For Al8Te2Se5S (Pm), the band gap should reach 0.92 eV, within 0.01 eV. The task is to find the strain along [100] under uniaxial stress at which this happens. Each run is a PBE+D3(BJ) calculation in VASP. Runs are possible only at the following settings: 0, +1.5, +3 and +4.5 %.

I started at 0 %. This gives 0.99 eV.

A value above the target at the end of the range leaves only one direction open. The run with +1.5 % comes next and gives 0.92 eV. This result is within the tolerance of the target. The search ends here.